We search 8 crystals of space group Cm for one with a Debye temperature of 518 K (to within 30 K), calculating candidates one by one with PET-OMAD-S in UPET.

The mean atomic mass is already known for each candidate and is listed below.

\begin{tabular}{lr}
\hline
candidate & mean atomic mass (u) \\
\hline
Cu2HgSnSeS3 & 78 \\
Al2GaSbAs2 & 66 \\
Ag2HgSnSe3S & 101 \\
ZrHf3Si8 & 71 \\
Si5SnC6 & 28 \\
AlBN2 & 16 \\
AlGa7As5P3 & 61 \\
Zr3HfSi8 & 56 \\
\hline
\end{tabular}

Since earlier results for crystals of space group Cm mostly pair a higher mean atomic mass with a lower Debye temperature, we choose candidates accordingly. Starting with Ag2HgSnSe3S, we obtain a Debye temperature of 163 K. Since the value falls short, we try ZrHf3Si8, whose mean atomic mass is lower at 71 u. It gives 461 K. The last two results point, on a straight line, to a mean atomic mass of about 65 u. The nearest remaining crystal is Al2GaSbAs2, with 66 u, giving 316 K. Against expectation, Al2GaSbAs2 moved the result away from the target. The mean atomic mass is clearly only part of the picture, and we continue. Since the value falls short, we try Zr3HfSi8, whose mean atomic mass is lower at 56 u. It gives 522 K. With this result the crystal meets the target of 518 K, and we stop after four runs.